# Screening crystals that contain silicon by formation energy

Which of 12 crystals that contain silicon has a formation energy of −1.983 eV/atom, within 0.100 eV/atom? I calculate the formation energy with PBE in ABINIT 10.8.3, one candidate at a time.

Each candidate's mean atomic mass is known beforehand and appears below.

| candidate | mean atomic mass (u) |
|---|---|
| HfSi2SnO8 (I-4m2) | 40 |
| SnSiO4 (C2) | 35 |
| Co3Ni4PtSi4 (Pm) | 60 |
| HfTiSi4 (F222) | 56 |
| VWSi4 (P4/mmm) | 58 |
| SrSi2 (I4_1/amd) | 48 |
| Ru4Si3C (R3) | 63 |
| Ru4Si3Pb (R3) | 87 |
| HfTiSi2O8 (I-4m2) | 34 |
| TiTaVMoSi8 (Pmm2) | 50 |
| SiSn (CsCl type) | 73 |
| Fe3Si (Cu3Au type) | 49 |

In earlier results for crystals that contain silicon, the formation energy mostly rises with the mean atomic mass, so a higher mean atomic mass points to a higher formation energy. I picked candidates on that basis.

For HfTiSi4, the first candidate, I get −0.503 eV/atom. That is too high, so I take a crystal with a lower mean atomic mass next: SnSiO4, with 35 u. It gives −1.989 eV/atom. It matches the target of −1.983 eV/atom, so the search ends with this crystal.